The aim is to find the biaxial strain in the (0001) plane that gives W4TeSe7 (P3m1) a maximum zone-centre phonon frequency without LO shift of 311.96 cm⁻¹, within 0.40 cm⁻¹. This is worked out with a series of calculations using PBE+D3(BJ) in the unnamed plane-wave code. Results can be obtained for -3.6, -2.4, -1.2 and 0 % and nothing in between.

We start at −1.2 % and get 306.32 cm⁻¹. It is too low so far, but one run alone cannot tell us which way to move. A second run at 0 % gives 303.08 cm⁻¹. The linear estimate from the last two runs is about −3.3 %. The nearest setting to that is −3.6 %, and the run there gives 311.79 cm⁻¹. So −3.6 % is the answer, giving 311.79 cm⁻¹ against a target of 311.96 cm⁻¹. It took three runs in all.